How the share of Sb replaced by Sn can be chosen to give RuSb2 (Pnnm) a required lattice parameter b

Here the aim is to adjust the share of Sb replaced by Sn until the lattice parameter b of RuSb2 (Pnnm) comes within 0.002 Å of 6.713 Å. Each run is a calculation with PBE in VASP 6.6.1. Only the settings 0, 6.25, 12.5 and 25 % are available for the calculations.

A first calculation is made at 12.5 %. The result is 6.716 Å. The result exceeds the target. With only one point, the right direction is unknown, so a second calculation follows at 25 %. It gives 6.712 Å. With this result the target is met within the tolerance. In total the search required two runs. If we interpolate between the results, we find that exactly 6.713 Å would be obtained at approximately 21.87 %.